Finding a crystal with a set minimum direct gap among crystals that contain silicon

I have 14 crystals that contain silicon to choose from, and I want one with a minimum direct gap of 2.4 eV within 0.2 eV. I compute the minimum direct gap for one candidate at a time, with vdW-DF-C09 in SIESTA. For the structures I used geometries previously relaxed with PBEsol. The candidates are listed below with their known values of mean atomic mass.

| candidate | structure | mean atomic mass (u) |
|---|---|---|
| SnSiO4 | C2 | 35.13 |
| Mg4SiSnO8 | F-43m | 26.57 |
| Si4SnC5 | P3m1 | 29.11 |
| ZrSi5N8 | Pm | 24.55 |
| Si2Ge3 | R3m | 54.81 |
| Ru4Si3Ge | R3 | 70.15 |
| Si3Ge | P-3m1 | 39.22 |
| SiGeO4 | P2_1 | 27.45 |
| Si6Ge7Sn | C2 | 56.83 |
| SiGeO4 | P-42_1m | 27.45 |
| Si14GeSn | P-42m | 36.53 |
| Si3Ge3Sn2 | Cm | 67.45 |
| Si5GeN8 | Pm | 23.22 |
| HfSiO4 | P-4m2 | 45.10 |

For crystals that contain silicon, the minimum direct gap is mostly smaller where the mean atomic mass is higher, according to earlier results. This guided my choice. The first candidate is Si5GeN8, with a minimum direct gap of 4.2 eV. Above target, so the next candidate is HfSiO4, with a higher mean atomic mass of 45.10 u. It gives 2.4 eV. This is the crystal I was looking for, so the search ends after two runs.